This section determines the strain along [11-20] under uniaxial stress for which CdPbSeS (P3m1) attains a volume per atom of 25.01 Å³, to within 0.01 Å³, using PET-MAD-S 1.6 calculations in UPET. It should be kept in mind that the runs are restricted to the settings -1, -0.5, 0, +0.5 and +1 %.

As a starting point, a run at -1 % yields 24.84 Å³. So far the value is too low. Since stretching a crystal usually gives it more volume, the next setting should lie on the side that corrects this, and 0 % was chosen. It gave 24.93 Å³.

The last two runs define a straight line that crosses the target at about +0.89 %. Of the available settings, +1 % is closest, and it yields 25.01 Å³. With this result the target of 25.01 Å³ is met within the tolerance, and the search ends.